At which strain along [110] under uniaxial stress does the Fermi velocity of AlSn2 (I4/mmm) reach 12.08 ×10⁵ m/s, within 0.03 ×10⁵ m/s? Calculations with r2SCAN+rVV10 in VASP 6.6.1 answer this. The crystal structures were relaxed beforehand with another method, PBE. Only the values -4.5, -3, -1.5 and 0 % can be sampled in the calculations.

The first run, at 0 %, gives 11.50 ×10⁵ m/s. Run one used the outermost setting, and the value came out too low. The remaining settings are all on one side. The search moved to -3 %. This run gave 11.83 ×10⁵ m/s. A linear estimate from the last two runs puts the target near -5.3 %. The closest setting is -4.5 %. It gives 12.08 ×10⁵ m/s. This is within the tolerance of the target. The search ends here.